# Finding the share of Sn replaced by Pb that gives Sn (I4_1/amd) a chosen volume per atom

The aim is to find the share of Sn replaced by Pb at which Sn (I4_1/amd) has a volume per atom of 27.5 Å³, within 0.2 Å³. The runs use PBEsol in SIESTA 5.4.2. Calculations are available only at 0, 25, 50, 75 and 100 %.

At 75 %, the first result is 30.7 Å³.

The value is too high. With only one run, the direction is unclear. A run at 50 % gives 29.6 Å³.

The last two runs define a straight line. It meets the target at about 2 %. The next run is at 0 %, the nearest setting. The result is 27.4 Å³.

This is within the tolerance, and the search ended.